## Data for crystals of space group Fd-3m that contain oxygen: locating a given bulk modulus

Which of 8 crystals of space group Fd-3m that contain oxygen has a bulk modulus of 144.4 GPa, within 3.0 GPa? To answer this, the bulk modulus is calculated for one candidate at a time with PBE in VASP.

For each candidate, the formation energy is already known from previous calculations and is tabulated below.

| candidate | formation energy (eV/atom) |
|---|---|
| Ba2Ta2O7 | -2.92 |
| Sr2Ta2O7 | -3.02 |
| GeO2 | -1.49 |
| AgSbO3 | -1.00 |
| Sc2Ti2O7 | -3.19 |
| CsSe2O6 | -0.69 |
| SnO2 | -1.21 |
| AgPO3 | -1.14 |

The choice is guided by earlier results for crystals of space group Fd-3m that contain oxygen: within that group, those with a higher formation energy mostly show a lower bulk modulus.

1. First, AgPO3 is calculated, giving a bulk modulus of 199.4 GPa.
2. The value is too high. A crystal with a higher formation energy is taken next, CsSe2O6 (-0.69 eV/atom), and gives 109.5 GPa.
3. On a straight line through the two latest results, the target corresponds to a formation energy of about -0.86 eV/atom. Among the remaining candidates AgSbO3 is nearest, with -1.00 eV/atom. Its value is 126.2 GPa.

The search was closed after three runs without a match. On the results so far and the rule guiding the search, the crystal sought should have a formation energy between -1.14 eV/atom and -1.00 eV/atom, yet none of the untried candidates falls within that interval. The closest value found was that of AgSbO3, at 126.2 GPa.